Using Quantum ESPRESSO 7.5 with PBE, we searched for the strain along [11-20] under uniaxial stress that brought the uniaxial stress of Zr2Al3C4 (P6_3/mmc) to -7.934 GPa, within a tolerance of 0.700 GPa. Only the settings -2, -1, +1 and +2 % were available for the calculations.

The search began at -1 %, which gave -3.636 GPa. The next step followed from the fact that more stretching needs more tensile stress. Given that the value so far was too high, -2 % was evaluated and produced -7.465 GPa. This value fell within the tolerance, so the search was concluded after two runs.